The study searches 15 films that contain phosphorus for one with an ionisation energy of 5.91 eV, within 0.04 eV. We compute the ionisation energy for one candidate after another, using PBE in Quantum ESPRESSO. Each candidate already has a calculated mean nearest-neighbour distance, shown in the table.

```
candidate          crystal structure                    film  mean nearest-neighbour distance (Å)
Al2In3P5(11-20)                  R3m                   8.2 Å                                2.435
Ga2InAsP2(100)                  Imm2                   4.0 Å                                2.378
BP(110)                  zinc blende                  16.1 Å                                1.947
AlGaInP3(11-20)                 P3m1                   6.0 Å                                2.392
VPO4(100)                        I-4                  10.5 Å                                1.604
Al2SbP(11-20)                    R3m                  12.4 Å                                2.446
AlP(11-20)                  wurtzite                  11.7 Å                                2.349
Al2In2SbP3(11-20)                  –  8 Å, Sb at the surface                                2.433
Al4AsP3(11-20)                   R3m                   3.9 Å                                2.320
InP(110)                           –   8 Å, P at the surface                                2.557
B2PN(11-20)                     P3m1                   5.8 Å                                1.570
Al2Ga3P5(100)                  I-4m2                   7.8 Å                                2.354
Al2GaInP4(010)                    Cm                   9.9 Å                                2.383
GaP(10-10)                  wurtzite                  13.4 Å                                2.351
In3Sb2P(11-20)                  P3m1                   4.5 Å                                2.678
```

Earlier work on films that contain phosphorus shows the ionisation energy mostly falling as the mean nearest-neighbour distance rises, so candidates with a larger mean nearest-neighbour distance are expected to have a lower ionisation energy.

We begin with AlGaInP3(11-20), which gives 5.48 eV. The value falls short, so we move to Al4AsP3(11-20), with a smaller mean nearest-neighbour distance of 2.320 Å. It returns 5.93 eV. With this result the search finds its crystal and stops after two runs.